We looked for a crystal with a shear modulus of 34.19 GPa, give or take 2.00 GPa, among 10 crystals of space group P3m1. Candidates were calculated one by one with SevenNet-l3i5+D3(BJ) in SevenNet 0.13.0.

Earlier calculations have already provided the mean nearest-neighbour distance for all candidates. They are:

| candidate | mean nearest-neighbour distance (Å) |
|---|---|
| Pb2I3Br | 3.1777 |
| LuYO3 | 2.2395 |
| Sn3SeS5 | 2.5999 |
| AlIn3N4 | 2.0582 |
| HfSn3Se6S2 | 2.6684 |
| Mg3Cd3Se5S | 2.5662 |
| Sn2I3Br | 3.1181 |
| AlIn3As4 | 2.5761 |
| AlIn2Sb3 | 2.7439 |
| AlIn3P4 | 2.4762 |

For crystals of space group P3m1, earlier results point to a rule: a larger mean nearest-neighbour distance usually means a lower shear modulus. That guides the choice of candidates.

We start with Sn2I3Br, which gives 4.91 GPa. The result is below the target, so the next candidate should have a smaller mean nearest-neighbour distance. Mg3Cd3Se5S, with 2.5662 Å, comes out at 14.32 GPa. Too low. We move to a smaller mean nearest-neighbour distance and try LuYO3 (2.2395 Å), which gives 42.95 GPa. That is too high, so next comes a crystal with a larger mean nearest-neighbour distance: AlIn3P4, at 2.4762 Å. It gives 33.46 GPa. So this is the crystal we were looking for.